Choice of biaxial strain in the (001) plane for a target in-plane stress in CoCuAu2Pd2 (Pm)

The question is which biaxial strain in the (001) plane gives CoCuAu2Pd2 (Pm) an in-plane stress of −5.998 GPa, allowing a deviation of 0.500 GPa. I answer it with VASP 6.6.1, at the PBE level. I can only run calculations at the following settings: -2, -1, +1 and +2 %.

At −1 % the result is −2.718 GPa. With the value too high at this point, I use the fact that more stretching needs more tensile stress. Accordingly I run −2 % next, which gives −5.786 GPa. This result lies close enough to −5.998 GPa, and the search ends after two runs.